**Identification of a crystal of prescribed minimum direct gap among crystals that contain nitrogen**

The question is which of 10 crystals that contain nitrogen has a minimum direct gap of 4.4 eV, within 0.2 eV. Candidates were calculated one after another with WC using GPAW 26.7.0.

The mean atomic mass of each candidate is already known and is listed below.

```
candidate    structure  mean atomic mass (u)
ScInN2            P3m1                  46.9
GaN           wurtzite                  41.9
SrCa2PN         P4/mmm                  42.6
SrCa2SbN        P4/mmm                  60.7
NaN3              R-3m                  16.3
AlSiCN            P3m1                  20.3
Si5PbN8          F-43m                  32.8
Sn3N4            Fd-3m                  58.9
Sc5InN6           P2/m                  35.3
AlN        zinc blende                  20.5
```

In the search, use was made of the tendency, seen in earlier results for crystals that contain nitrogen, of a higher mean atomic mass to go mostly with a smaller minimum direct gap.

The search was begun with Sn3N4, for which 0.5 eV was obtained.

Too low a result led to the choice of a crystal with a lower mean atomic mass, namely AlN (20.5 u), which yielded 4.1 eV.

By a linear estimate from the two latest results, the target corresponds to a mean atomic mass of about 17.3 u. The closest remaining candidate, NaN3 at 16.3 u, yielded 4.5 eV.

Since the result corresponds to the target of 4.4 eV, this crystal was taken as the one sought.